This part of the data set asks at which biaxial strain in the (0001) plane the band gap of YAlInN3 (P3m1) reaches 1.74 eV, within 0.02 eV. The answer comes from calculations with r2SCAN in VASP 6.6.1. The calculations use structures that had first been relaxed with PBEsol. The settings covered by the runs are -3, -2, -1 and 0 %. No other settings can be checked with this data.

Starting at 0 %, the calculation gives 2.06 eV. The search started at one end of the available settings. That first value is too high, so the remaining candidates all lie on one side, and -2 % comes next. Its result is 1.88 eV.

The last two runs define a straight line that meets the target at about -3.6 %. The nearest setting available is -3 %, where the calculation gives 1.74 eV. This meets the target of 1.74 eV within the tolerance. The search took three runs in total.